The biaxial strain in the (0001) plane is sought at which MgZnO2 (P3m1) has an electronic permittivity of 3.850, within 0.006, using calculations with PBEsol in VASP. No settings other than -1.5, 0, +1.5 and +3 % were accessible to the calculations.

The initial run at 0 % yields 3.806. With the value too low and only one run so far, a second run at −1.5 % is needed. It yields 3.776.

A linear estimate from the last two runs puts the target near +2.2 %. The closest setting available is +1.5 %, which gives 3.848. The search thus ends after three runs, the target of 3.850 being met within the tolerance.